Task: find the strain along [0001] under uniaxial stress at which AlGaIn2O6 (R3) has a band gap of 1.81 eV (tolerance 0.01 eV). Calculations are run with LDA in SIESTA 5.4.2. The crystal structures had been relaxed beforehand with PBE. Only the settings 0, +0.75, +1.5 and +2.25 % are available for calculation.

Starting at +1.5 %, a value of 1.73 eV is found. Below target. To learn the direction, 0 % is tried next: 1.80 eV. This falls within the tolerance, so no further settings were tried.